We seek the biaxial strain in the (110) plane at which InAs (zinc blende) has a density of 5.713 g/cm³ (tolerance 0.007 g/cm³). The density is calculated with LDA, using CP2K 2026.2. Only -1.5, -1, -0.5 and 0 % may be used as settings for the runs.

We start at 0 % and obtain 5.699 g/cm³.

So far the result is too low, and stretching a crystal usually lowers its density. This points to -1 %, where we obtain 5.769 g/cm³.

The results at -1 % and 0 % bracket the target. At -0.5 %, between them, we obtain 5.733 g/cm³.

Neither -0.5 % nor 0 % gives a result within the tolerance, although the target of 5.713 g/cm³ lies between them and no setting exists in between. The closest result is that of 0 %, namely 5.699 g/cm³. A straight line through the two results meets the target at about -0.21 %.